The question here is at which biaxial strain in its plane the mean nearest-neighbour distance of Bi2Te2Se (single layer) reaches 3.0582 Å, within 0.0010 Å, and we answer it with PBEsol calculations in VASP. We're limited here, because the only settings available for a run are 0, +0.8, +1.6 and +2.4 %.

Beginning at +1.6 %, the result is 3.0510 Å. What we have so far is too low. Physics helps here: stretching a crystal usually moves its atoms apart. Following that, the next setting is +2.4 %, and it gives 3.0581 Å. This lands close enough to 3.0582 Å, so we are done after two runs.